**Effect of pressure on the lattice parameter a of Si2SnC (Pmm2)**

Goal: find the pressure at which Si2SnC (Pmm2) has a lattice parameter a of 4.0714 Å, within 0.0040 Å. We use PET-OMat-S calculations in UPET 0.3.1. Values are available at 0, 1.5, 3 and 4.5 GPa. Other settings have no entries.

The search begins at 0 GPa, with a result of 3.9832 Å. The first result, from an end setting, was too low. Settings on one side are all that is left. We try 1.5 GPa next. The result is 3.9962 Å. This is closer, but not close enough. We go further, to 3 GPa. The result is 4.0300 Å. Drawing a straight line through the last two results puts the target near 4.8 GPa. The closest setting we can use is 4.5 GPa. The result is 4.0697 Å. This is close enough to 4.0714 Å. The search is complete.